## Crystals of space group R-3c that contain sulfur: selection by density

For 9 crystals of space group R-3c that contain sulfur, the question is which one reaches a density of 5.5 g/cm³ within 0.1 g/cm³. One candidate after another is calculated with PBE, using GPAW.

Known values of the mean atomic mass for all candidates appear in the table below.

| candidate | mean atomic mass (u) |
|---|---|
| Ag3BS3 | 61.5 |
| Ga2S3 | 47.1 |
| Fe2S3 | 41.6 |
| ZrHgS3 | 77.6 |
| In2S3 | 65.2 |
| SO3 | 20.0 |
| Al2S3 | 30.0 |
| ZrCdS3 | 60.0 |
| ScBS3 | 30.4 |

Guided by earlier results for crystals of space group R-3c that contain sulfur, in which a higher mean atomic mass mostly came with a higher density, the search picks its candidates accordingly.

1. Calculation begins with Fe2S3, which gives 5.0 g/cm³.
2. This is too low, so a crystal with a higher mean atomic mass comes next: Ga2S3, whose mean atomic mass is 47.1 u. It gives 4.2 g/cm³.
3. The rule of thumb fails for Ga2S3, whose result moved away from the target, indicating that the mean atomic mass does not account for everything. More candidates follow. Because the last result is too low, ZrHgS3 is chosen next for its higher mean atomic mass, 77.6 u. It yields 5.6 g/cm³.

Since its value falls within the tolerance, this crystal is the one sought.